MACE-MPA-0 calculations in MACE, one candidate at a time, seek a mean nearest-neighbour distance of 2.67 Å (within 0.04 Å) among 12 crystals that contain indium.

The mean atomic mass of each candidate is already known:

| candidate | mean atomic mass (u) |
|---|---|
| Al2GaInN4 (Cm) | 36.8 |
| LaInPd (P-62m) | 120.0 |
| GaInAs2 (R3m) | 83.6 |
| In5Bi2P3 (I-4m2) | 108.5 |
| Sr2TaInO6 (C2/m) | 56.7 |
| InAuSb2 (P-4m2) | 138.8 |
| In8AuPd (C222) | 122.2 |
| ScGa2InN4 (P2/m) | 44.4 |
| AlIn5As2P4 (Cm) | 72.9 |
| InAgSe2 (P3m1) | 95.2 |
| InAu (P4/mmm) | 155.9 |
| ScGa2InO6 (P-3m1) | 39.5 |

Among crystals that contain indium, those with a higher mean atomic mass have mostly had a larger mean nearest-neighbour distance in earlier results, and the choice of candidates follows this.

ScGa2InO6 comes first and gives 2.00 Å.

Since the value is too low, the search moves to a higher mean atomic mass: In5Bi2P3 (108.5 u), giving 2.68 Å.

The value falls inside the tolerance, so the search stops with this crystal.